For MoN (NiAs type), the biaxial strain in the (0001) plane is sought at which the Fermi velocity equals 7.03 ×10⁵ m/s within a tolerance of 0.04 ×10⁵ m/s. The calculations are done with r2SCAN in VASP 6.6.1. The structures entering these calculations were taken from an earlier relaxation with PBE. The settings for which runs can be made are limited to 0, +1.5, +3 and +4.5 %. Values between or beyond these cannot be calculated.

At 0 %, the first calculation yields 7.14 ×10⁵ m/s. The first run, at the extreme setting, gave a value that was too high, which leaves only one direction open. The run at +1.5 % comes next and yields 6.94 ×10⁵ m/s. The target of 7.03 ×10⁵ m/s lies between the results for 0 % and +1.5 %, which are neighbouring settings, but neither result is within the tolerance. The closer of the two is +1.5 %, with 6.94 ×10⁵ m/s. A straight line between the two results reaches the target at about +0.8 %.